Our question concerns CaCN2 (R-3m): what share of Ca replaced by Cd brings its volume per atom to 15.03 Å³, give or take 0.07 Å³? To find out, we run MACE-MPA-0 calculations in MACE. For this task, the runs have been set up at 0, 33.3, 66.7 and 100 % and at no other settings.

Our first run is at 33.3 %, and it comes out at 14.56 Å³. The result falls short of the target. To find out which way to move, we need a second run, at 0 %, and this one gives 15.06 Å³. That is close enough to the target of 15.03 Å³, and the search stops after two runs.